## Identification of a crystal with a specified longitudinal speed of sound among crystals that contain indium

One of 13 crystals that contain indium with a longitudinal speed of sound of 5.24 km/s, within a tolerance of 0.10 km/s, is sought. The candidates are calculated in turn with LDA, using GPAW. The mean atomic mass of each candidate is already known and is listed in the table below.

```
candidate           mean atomic mass (u)
CaIn (CsCl type)                    77.4
InBP2 (P-4m2)                       46.9
Al2InAs2P (I-4m2)                   58.3
Ga3InAs4 (P-43m)                    78.0
YAlIn2N4 (P2/m)                     50.2
InB3N4 (P-43m)                      25.4
TiInCu2 (Heusler)                   72.4
GaInS3 (R3c)                        56.1
Li2GaInTe4 (I-4)                    88.6
BaIn3 (Cu3Au type)                 120.4
AlInCdSe4 (I-4)                     81.4
Ga3InSb4 (P-4m2)                   101.4
In3As2P (C2)                        87.5
```

For crystals that contain indium, a higher mean atomic mass has mostly been found to go with a lower longitudinal speed of sound in earlier results, and the choice of the next candidate is guided accordingly.

The calculation is first performed for AlInCdSe4, yielding a longitudinal speed of sound of 3.52 km/s. The value is too low. The next candidate is therefore Al2InAs2P, whose mean atomic mass is lower, at 58.3 u, and for which 5.46 km/s is obtained. The value is too high. The next candidate is therefore TiInCu2, whose mean atomic mass is higher, at 72.4 u, and for which 5.15 km/s is obtained. This crystal is therefore the one that was sought, and the search ends.